This section searches 12 crystals that contain carbon for one whose Young's modulus is 45.3 GPa, within 10.0 GPa. Each candidate is calculated separately with SevenNet-l3i5 in SevenNet 0.13.0. For each candidate, the formation energy has been determined in earlier calculations:

\begin{tabular}{lrr}
\hline
candidate & structure & formation energy (eV/atom) \\
\hline
Hf3Mo3Si2C4 & P-3m1 & -0.509 \\
Ba2Sc2As2C & P-6m2 & -0.487 \\
In2CO & R-3m & 0.017 \\
Ta2Mo3C5 & P-6m2 & -0.151 \\
HfTi2CN2 & P3m1 & -1.495 \\
In2CO & R3m & -0.179 \\
Ge7C & P-43m & 0.277 \\
HfC & rock salt & -1.002 \\
HfTiC2 & P3m1 & -0.674 \\
Ti2NbCN2 & P3m1 & -1.307 \\
Si7GeC8 & R3m & -0.178 \\
Al2TeC & R3m & -0.063 \\
\hline
\end{tabular}

The choice was guided by a trend found in earlier results for crystals that contain carbon: where the formation energy is higher, the Young's modulus is mostly lower.

Starting with Hf3Mo3Si2C4, the calculated value is 236.3 GPa. Since the result is too high, Ge7C is chosen next for its higher formation energy of 0.277 eV/atom. Its calculated value is 53.3 GPa. As the result lies within the tolerance, the search ended with this crystal.